Our task is to locate the biaxial strain in the (0001) plane that brings the in-plane stress of BeTe (wurtzite) to -2.17 GPa, within 0.20 GPa, by means of PBE calculations in ABINIT 10.8.3. The admissible settings for a run are -1.5, -0.75, +0.75 and +1.5 %. No other values can be treated.

We begin at +0.75 %, which yields 1.02 GPa. As the value found so far is too high and more stretching needs more tensile stress, the search continues with -1.5 %. The result at this setting is -2.25 GPa. This value is close enough to -2.17 GPa, and the search is complete after two runs. By interpolation between the runs, a value of precisely -2.17 GPa would be expected at about -1.445 %.